## Which strain along [11-20] under uniaxial stress gives AlInSbP (R3m) the volume per atom we want

The task is to find the strain along [11-20] under uniaxial stress at which AlInSbP (R3m) has a volume per atom of 27.074 Å³, within 0.010 Å³. I use MACE-MPA-0+D3(BJ) calculations in MACE for it. I can run the calculations at -1, 0, +1 and +2 % and at no other settings.

At -1 %, the first run comes out at 26.876 Å³.

At this point the result is too low, and stretching a crystal usually gives it more volume. That points to 0 %, and the run there gives 26.974 Å³.

A straight line through the last two results points to about +1.0 %. I run +1 %, the closest setting available, and it gives 27.068 Å³.

That result is close enough to 27.074 Å³, and the search ends after three runs.